For NaLiB2O4 (I-4), we look for the pressure at which the volume per atom comes to 7.58 Å³, allowing a deviation of 0.01 Å³. Each run uses PET-MAD-S 1.6 in UPET 0.3.1. Calculations are available only at the following settings: 0, 1.5, 3, 4.5 and 6 GPa.

To start, we try 0 GPa, which gives 7.87 Å³.

Recall that pressure lowers the volume per atom. The value so far being too high, the next run takes 3 GPa, and the result is 7.72 Å³.

Drawing a straight line through the last two points gives an estimate of about 5.8 GPa. We run the nearest setting, 6 GPa, and get 7.58 Å³.

With this result inside the tolerance, the search ends after three runs.